For LiTaS2 (P6_3/mmc), the strain along [1-100] under uniaxial stress is to be found at which the mean nearest-neighbour distance comes to 2.475 Å, with a tolerance of 0.001 Å. The runs are done with PET-OMAD-S in UPET 0.3.1. Runs may be carried out at -1.5, -1, -0.5 and 0 %, and at no other settings.

The first run is made at -0.5 %, and 2.482 Å is obtained. Because stretching a crystal usually moves its atoms apart, a value that is too high indicates on which side the next setting should lie. The setting -1.5 % was taken and yielded 2.474 Å.

The search ends at -1.5 %, where 2.474 Å is obtained, after two runs. An exact 2.475 Å would be expected at about -1.375 %, as interpolated between the runs.